Setting pressure for a target density in Cs3Sb (Fm-3m)

The question is at which pressure the density of Cs3Sb (Fm-3m) reaches 5.30 g/cm³, within 0.03 g/cm³. Calculations with PBEsol in VASP answer it. Only the settings 0, 0.5, 1, 1.5 and 2 GPa are available for runs.

Starting at 0 GPa gives a value of 4.67 g/cm³. It is known that pressure raises the density. The value reached so far is too low. The next run therefore uses 0.5 GPa. Its result is 4.86 g/cm³. A linear estimate from the last two runs puts the target near 1.66 GPa. The run is made at 1.5 GPa, the closest setting. The result is 5.16 g/cm³. By a linear estimate, the target lies near 1.97 GPa. The next run uses 2 GPa, which is nearest. It gives 5.29 g/cm³. The result matches the target of 5.30 g/cm³ within the tolerance. The search stops after four runs.